**Which biaxial strain in the (10-10) plane gives ScInO3 (R3c) the wanted strain normal to the plane**

The strain normal to the plane of ScInO3 (R3c) should come to 0.7 %, within 0.1 %. The question is which biaxial strain in the (10-10) plane achieves this, and PET-OMAD-S+D3(BJ) calculations in UPET 0.3.1 settle it. Runs were possible at a fixed set of values, namely -1.5, -0.75, +0.75 and +1.5 %.

At +0.75 %, the first calculation yields -0.7 %.

So far the value is too low. Physics tells us that a crystal that is stretched in a plane usually gets thinner across it. That points the search toward -1.5 %. The run there gives 1.5 %.

A linear estimate from the last two runs puts the target near -0.68 %. We run at -0.75 %, the nearest setting. The result is 0.7 %.

This meets the target closely enough, and the search ends.